Calculations with r2SCAN, carried out in GPAW 26.7.0, are used to find the thickness of a hydrogen-capped film with (110) faces at which SnC (zinc blende) has a band gap of 2.1 eV, to within 0.1 eV. At settings other than 5.4, 7.2, 9 and 10.8 Å, no runs could be done.

The first run, at 7.2 Å, gives 2.5 eV. The result exceeds the target, and one run alone does not show which way the setting should change. A second run at 9 Å gives 2.1 eV. With this value the tolerance is met, and the search is complete.